The target is a density of 2.13 g/cm³ for NaBH4O4 (P2_1/c), with a tolerance of 0.01 g/cm³. The setting varied is the pressure. Each run uses PET-OMAD-S+D3(BJ) in UPET 0.3.1. Runs were possible only at the settings 0, 0.5, 1 and 2 GPa.

Run one is at 0 GPa, with a result of 2.06 g/cm³.

The value obtained so far is too low. Since pressure raises the density, the search moves to 0.5 GPa. This run gives 2.09 g/cm³.

The last two runs suggest, on a straight line, a setting of about 1.17 GPa. The closest available choice is 1 GPa, which gives 2.12 g/cm³.

The tolerance is met, and the search stops after three runs.

The table below lists all runs described above, in the order in which they were made.

```
pressure (GPa)	density (g/cm³)
0	2.06
0.5	2.09
1	2.12
```